## Searching crystals that contain iron for a wanted volume per atom

Which of 13 crystals that contain iron has a volume per atom of 12.553 Å³, within 0.400 Å³? To find out, we run r2SCAN calculations in the unnamed plane-wave code, one candidate per run.

The table gives the mean atomic mass for all the candidates, known beforehand.

| candidate | mean atomic mass (u) |
|---|---|
| Fe5Co2Ni2Pt (P4mm) | 71 |
| Al2FeNi5 (I4/mmm) | 50 |
| La2TiFeS6 (Fm-3m) | 57 |
| Lu2Ga8Fe (P4/mmm) | 88 |
| FePb (P6/mmm) | 132 |
| Fe4Co3Ni (I4/mmm) | 57 |
| FeCoSi4 (R-3m) | 38 |
| Fe6Si2B (P-62m) | 45 |
| TiFe2Si (Heusler) | 47 |
| Fe2CoSn (F-43m) | 72 |
| V2AlFe3 (P4/mmm) | 49 |
| FeAg2GeSe4 (Pmn2_1) | 83 |
| Fe4SiGe3 (R3) | 59 |

Here is what guides the choice: among crystals that contain iron, a higher mean atomic mass mostly goes with a larger volume per atom, going by earlier results. The first candidate is Lu2Ga8Fe, and it gives 16.991 Å³. The value is too high. A crystal with a lower mean atomic mass is taken next, Fe4SiGe3 (59 u), and gives 12.333 Å³. This is the crystal that meets 12.553 Å³, and we stop.